We seek the pressure for which the mean nearest-neighbour distance of MgNiBi (half-Heusler) equals 2.6928 Å within 0.0020 Å. The calculations are done with PBE using VASP 6.6.1. Only the settings 0, 1, 2 and 3 GPa were available for the runs.

Run one is at 0 GPa, with a result of 2.7178 Å.

The result so far is too high. It is known that pressure usually brings the atoms closer together. The next run therefore uses 2 GPa. It gives 2.6919 Å.

The tolerance is met, and the search stops after two runs.